**Searching crystals of space group P4/mmm for a given shear modulus**

The task is to find, among 10 crystals of space group P4/mmm, a crystal whose shear modulus is 22.52 GPa within 3.00 GPa. I run SevenNet-0 in SevenNet for one candidate after another. From earlier calculations I already know the volume per atom of every candidate:

```
candidate,volume per atom (Å³)
Ba2TiTaO6,13.74
TaRhIr2,15.05
Mn2FePt,13.05
CdGeSe2,23.20
Pb2TeSe,32.92
Ba2ZrSnO6,15.05
K2TiWO6,12.65
Sr2HfPbO6,14.94
Ba4ZrHfNb2O12,14.78
Zr3HfN4,12.15
```

I choose the candidates using a trend from earlier results: among crystals of space group P4/mmm, the shear modulus is mostly lower where the volume per atom is larger.

For Sr2HfPbO6, the first candidate, I get a shear modulus of 71.62 GPa.

I need a lower value, so I go to a crystal with a larger volume per atom. For CdGeSe2, with 23.20 Å³, I get 32.40 GPa.

This is too high, so I take a crystal with a larger volume per atom next: Pb2TeSe, whose volume per atom is 32.92 Å³. It gives 21.21 GPa.

With this result I have found the crystal I was looking for.